The question is at which biaxial strain in the (10-10) plane the mean nearest-neighbour distance of Ti3Nb3Al2C4 (P-3m1) reaches 2.2284 Å, within 0.0020 Å. This can be answered with calculations using PBE in GPAW. Only the following settings can be run: -3, -1.5, 0, +1.5 and +3 %.

The first run, at 0 %, gives 2.2700 Å. So far the result is too high, and because stretching a crystal usually moves its atoms apart, the search moves to -1.5 %. That run gives 2.2494 Å.

From a straight line through the two most recent results, the target should be at about -3.0 %. The run at -3 %, as close as possible to that, gives 2.2289 Å. That counts as a match for the target, and the search is finished after three runs.